Selecting crystals of space group R3m by maximum zone-centre phonon frequency without LO shift

This entry seeks, among 12 crystals of space group R3m, one with a maximum zone-centre phonon frequency without LO shift of 890.21 cm⁻¹, within 30.00 cm⁻¹. The maximum zone-centre phonon frequency without LO shift is calculated for one candidate at a time with PET-OMAD-S in UPET 0.3.1.

The table lists the bulk modulus for each candidate, known from earlier calculations.

```
candidate    bulk modulus (GPa)
BaTiO3                      114
GaIn3As3P                    58
In3B4Sb4As3                  69
AlIn4Sb5                     42
ZrSiGe4N8                   235
Ta3GeSnC3                   161
GaIn4SbAs4                   53
TaNb2V2N5                   297
Si7GeC8                     209
Al3In2As3P2                  67
Ga5SbAs2P2                   65
KLaAsCl                      28
```

Within crystals of space group R3m, earlier results link a higher bulk modulus to a higher maximum zone-centre phonon frequency without LO shift in most cases, which guides the choice of candidates.

Starting with BaTiO3 gives 512.55 cm⁻¹.

Since the result falls short of the target, ZrSiGe4N8 follows, its bulk modulus being higher at 235 GPa. The result is 944.51 cm⁻¹.

Joining the two latest results by a straight line points to a bulk modulus of roughly 220 GPa. Si7GeC8, with 209 GPa, is nearest among those left and yields 889.35 cm⁻¹.

The search ends here, since this crystal meets the target of 890.21 cm⁻¹.